The pressure is varied until the mean nearest-neighbour distance of ScAlGa2O6 (P4/mmm), calculated with MACE-MPA-0 in MACE, lies within 0.001 Å of 2.025 Å. The choice is limited to 0, 3, 6 and 9 GPa, since runs are possible only there.

The first run, at 0 GPa, gives 2.051 Å. The value so far is too high. Since pressure usually brings the atoms closer together, the next setting is 6 GPa, which gives 2.028 Å. The step was in the right direction but too short. Going on to 9 GPa gives 2.025 Å. This meets the target of 2.025 Å within the tolerance after three runs.